Finding the biaxial strain in the (001) plane that gives CuAuBi2S4 (Pm) a chosen mean nearest-neighbour distance

We look for the biaxial strain in the (001) plane at which CuAuBi2S4 (Pm) has a mean nearest-neighbour distance of 2.4590 Å. A result within 0.0010 Å of this counts as a match. All runs use PBEsol in GPAW. The settings available to us are limited to -1.5, -0.75, 0, +0.75 and +1.5 %, so the search has to stay within these values.

Our first calculation is at 0 %, and the result is 2.4535 Å.

The value so far is too low. We know that stretching a crystal usually moves its atoms apart, so the next setting should lie on the side this points to. We try +0.75 %, which gives 2.4587 Å. We have reached 2.4590 Å within the tolerance, and the search ends here.